Which biaxial strain in the (0001) plane gives the mean nearest-neighbour distance we want for Ti2AlC (P6_3/mmc)

The question for this entry: at which biaxial strain in the (0001) plane does the mean nearest-neighbour distance of Ti2AlC (P6_3/mmc) reach 2.3120 Å, within 0.0010 Å? We answer it with SevenNet-l3i5 calculations in SevenNet 0.13.0. The setup allows runs at -1.5, -0.75, 0, +0.75 and +1.5 % and at nothing in between.

We start at -0.75 % and get 2.2998 Å.

The current result is too low. It helps to recall that stretching a crystal usually moves its atoms apart. Following that, we moved to +0.75 %, with a result of 2.3117 Å.

That is close enough to 2.3120 Å to count, so the search ends after two runs.